Goal: among 13 films with (010) faces, one with an ionisation energy of 4.64 eV, within 0.10 eV. Candidates run one by one with RPBE in GPAW 26.7.0. All structures had been relaxed with PBEsol before these calculations. Band gap for each candidate, from earlier calculations:

```
candidate        crystal structure              film  band gap (eV)
Si3Sn(010)                    Fmm2  19.2 Å, H-capped          0.544
AlGa2Sb3(010)                 Imm2            19.5 Å          0.617
GaInN2(010)                     Cm             6.7 Å          0.998
Ga4Sb2AsP(010)                  Cm             8.3 Å          0.922
GeSnO4(010)                   Cmmm             9.8 Å          1.017
AlGa3As2P2(010)                 Cm             9.8 Å          0.928
TiGeO4(010)                   Cmmm            12.9 Å          1.446
AlInAsP(010)                    Cc            12.2 Å          1.291
BaCSNCl(010)                P2_1/m             9.1 Å          4.064
Al5As2P3(010)                 Imm2             9.8 Å          0.986
AlIn2P3(010)                  Imm2             6.1 Å          0.695
GaIn2As2P(010)                  Cm             6.2 Å          0.488
HfTiO4(010)               P2_12_12            10.1 Å          2.829
```

In earlier results for films with (010) faces, the ionisation energy is mostly higher when the band gap is larger. This is used to pick candidates.

AlGa2Sb3(010) first: 4.34 eV.

The result is too low, so Ga4Sb2AsP(010) follows, its band gap larger at 0.922 eV. Result 4.61 eV.

This is the crystal sought, found after two runs.